This search looks for a crystal among 12 crystals that contain tin whose formation energy comes to -0.263 eV/atom, to within 0.030 eV/atom. Each is calculated in turn with PBE+D3(BJ) in the unnamed plane-wave code.

Volume per atom of the candidates, from earlier calculations:

```
candidate        volume per atom (Å³)
ZnSnO3 (R-3)                   11.633
WSnS4 (P-3m1)                  19.585
Sn3Se2S4 (P-1)                 23.616
TaSnSeS3 (P3m1)                20.698
PtSnTe4 (C2/m)                 27.268
SnSeICl (Cm)                   32.320
Sn4Se3S5 (P3m1)                22.413
TiVSnS6 (Cm)                   18.957
VSnS4 (C2/m)                   19.548
TaSnTe2Se2 (Cm)                25.646
TiSnS4 (P-3m1)                 20.487
SnTe5 (Cmcm)                   31.862
```

Guide for the selection: in earlier results for crystals that contain tin, volumes per atom and formation energies mostly rise together.

Starting with SnTe5, the formation energy comes out as 0.052 eV/atom. This is too high, so a crystal with a smaller volume per atom comes next: PtSnTe4, whose volume per atom is 27.268 Å³. It gives -0.244 eV/atom. Match found after two runs: this is the crystal that was sought.